Using PBE in CP2K 2026.2, we will search for the pressure at which the lattice parameter b of GaAlN2 (Pmn2_1) comes to 5.4456 Å, allowing a deviation of 0.0030 Å. You cannot pick any value you like here. Runs are possible at 0, 2, 4 and 6 GPa, and at no other settings.

Our first try is at 0 GPa, and it gives 5.5018 Å. So far the value is too high. Since pressure usually shortens the lattice parameters, the next setting should lie on the side this points to, so we try 4 GPa. It gives 5.4636 Å. From the last two runs, a linear estimate puts the target at roughly 5.9 GPa. We take 6 GPa, the nearest available setting, and obtain 5.4458 Å. Here the result matches the target of 5.4456 Å within the tolerance, and the search ends.